## Finding the biaxial strain in the (0001) plane that gives W2Mo2Te5Se3 (P3m1) a chosen density

For W2Mo2Te5Se3 (P3m1), we look for the biaxial strain in the (0001) plane at which the density equals 8.527 g/cm³ within 0.030 g/cm³. Each run uses r2SCAN+rVV10 in VASP 6.6.1. We can run the calculation only at -4.5, -3, -1.5 and 0 %.

We start the search at 0 %, which gives 8.358 g/cm³. The value so far is too low. Since stretching a crystal usually lowers its density, the next run moves to -1.5 %, which gives 8.547 g/cm³. This meets the target 8.527 g/cm³ within the tolerance and ends the search after two runs.